Films that contain phosphorus with a specified minimum direct gap

Among 11 films that contain phosphorus, a crystal is sought whose minimum direct gap is 1.58 eV ± 0.05 eV. Candidates are calculated one by one with PBE in GPAW. The mean nearest-neighbour distance of each candidate is known from earlier calculations and is listed below.

\begin{tabular}{lrrr}
\hline
candidate & crystal structure & film & mean nearest-neighbour distance (Å) \\
\hline
In4BiSbP2(11-20) & – & 9 Å, Bi at the surface & 2.6438 \\
Na3P(0001) & P6\_3/mmc & 8.8 Å & 2.9079 \\
Al2PN(11-20) & P3m1 & 5.2 Å & 1.9782 \\
YPbPSe(110) & P4/mmm & 8.9 Å & 2.8496 \\
Al5AsP4(100) & I-4 & 8.8 Å & 2.3666 \\
In2AsP(100) & Pmn2\_1 & 4.3 Å & 2.5465 \\
Al2InP2N(11-20) & P3m1 & 3.7 Å & 2.1266 \\
SrCuP(11-20) & P6\_3/mmc & 4.1 Å & 2.4762 \\
InBP2(11-20) & P3m1 & 7.3 Å & 2.1000 \\
AlGa2AsP2(11-20) & P3m1 & 7.8 Å & 2.3862 \\
In5As2P3(100) & Imm2 & 8.6 Å & 2.5733 \\
\hline
\end{tabular}

In earlier results for films that contain phosphorus, the minimum direct gap mostly falls as the mean nearest-neighbour distance rises: a larger mean nearest-neighbour distance goes with a smaller minimum direct gap. The candidates are chosen accordingly. Starting with InBP2(11-20), the calculated minimum direct gap is 1.00 eV. Too low. Next: Al2PN(11-20), with a smaller mean nearest-neighbour distance (1.9782 Å). Result: 1.62 eV. With this result the crystal matches the target of 1.58 eV within the tolerance, and the search stops.